Which of the crystals that contain aluminium has the minimum direct gap we are after

Among 12 crystals that contain aluminium, I looked for one with a minimum direct gap of 5.472 eV, within 0.200 eV, calculating one at a time with revPBE+D3(BJ) in CP2K 2026.2. For the geometries, I used structures relaxed with PBEsol. Each candidate's mean atomic mass was known in advance:

```
candidate   structure  mean atomic mass (u)
AlGa2In2P5        R3m                  55.1
Al2O3            C2/m                  20.4
Al3GaInP5        Imm2                  42.0
MgAl2O4        spinel                  20.3
AlGa3O6            Cm                  33.2
AlIn2As3        I-4m2                  80.2
AlIn2BN4          I-4                  40.4
La4AlCuO8        C2/m                  55.3
ZnAl2O4        spinel                  26.2
Al4GaSbAs4        R3m                  59.9
Al5SbAs4          R3m                  55.6
AlInBAs3         Imm2                  62.9
```

The guide here was a trend from earlier results for crystals that contain aluminium, in which a higher mean atomic mass mostly comes with a smaller minimum direct gap. The first candidate was AlGa3O6, and its minimum direct gap came out as 2.843 eV. Since the result was too low, I moved to a crystal with a lower mean atomic mass, MgAl2O4 (20.3 u), and got 5.389 eV. This one fits, and the search ended after two runs.